# Finding a crystal with a set mean nearest-neighbour distance among crystals of space group P3m1 that contain oxygen

Among 12 crystals of space group P3m1 that contain oxygen, we look for one with a mean nearest-neighbour distance of 1.705 Å, within 0.020 Å. The mean nearest-neighbour distance is calculated with AM05 in SIESTA for one candidate after another. The table below lists the mean atomic mass of each candidate, which is already known.

| candidate | mean atomic mass (u) |
|---|---|
| BeCdO2 | 38.4 |
| Si3CO8 | 18.7 |
| Rb2KTa3O9 | 59.8 |
| CdSn3O4 | 66.6 |
| Mg4SiGeO8 | 23.3 |
| MgBeO2 | 16.3 |
| MgCd3O4 | 53.2 |
| Mg3CdO4 | 31.2 |
| Si3GeO8 | 23.7 |
| ZnCdO2 | 52.4 |
| La5AlO9 | 57.7 |
| Cd4SiGeO8 | 48.5 |

For crystals of space group P3m1 that contain oxygen, earlier results suggest that mean atomic mass and mean nearest-neighbour distance mostly rise together. A candidate with a higher mean atomic mass is therefore likely to have a larger mean nearest-neighbour distance, and we choose accordingly.

The first candidate is Si3CO8, and its mean nearest-neighbour distance comes out as 1.510 Å. The result is below the target. We therefore try Mg3CdO4, with a higher mean atomic mass of 31.2 u, and obtain 2.015 Å. Too high, then, and so the next candidate should have a lower mean atomic mass. We take Mg4SiGeO8 (23.3 u) and find 1.822 Å. After three runs, the search ends without a match. Taken together, the results so far and the rule that guided the search place the wanted crystal at a mean atomic mass between 18.7 u and 23.3 u, yet none of the untried candidates falls in that range. The closest result was that of Mg4SiGeO8, at 1.822 Å.